## Biaxial strain in the (001) plane as a means of setting the strain normal to the plane of Fe7Co6Ni (P2/m)

The aim here is to find the biaxial strain in the (001) plane for which Fe7Co6Ni (P2/m) has a strain normal to the plane of 0.551 %, within 0.100 %, using PBE calculations in the unnamed plane-wave code. Runs are limited to -1, -0.5, +0.5 and +1 %, and no intermediate settings are available.

The first run, at +1 %, gives −1.033 %.

So far the value is too low. It is known that a crystal that is stretched in a plane usually gets thinner across it. The search therefore moves to −0.5 %, which gives 0.564 %.

The target value is thus reached within the tolerance, and the search ends at this point.